## Tuning the change in volume per atom of WMoO6 (P4mm) by pressure

At which pressure does WMoO6 (P4mm) have a change in volume per atom of -3.127 %, to within 0.100 %? We address this with MACE-MPA-0 calculations in MACE. Runs were possible only at the settings 1.5, 3, 4.5 and 6 GPa.

We begin at 1.5 GPa. The result is -1.206 %. Since the first setting lies at one end of the range, a result that is too high leaves only one side open. The search moves to 3 GPa. This run gives -2.253 %. By a linear estimate, the target lies at roughly 4.3 GPa. The run is made at 4.5 GPa, the nearest available setting. It returns -3.185 %. The result is within the tolerance. No further runs are needed.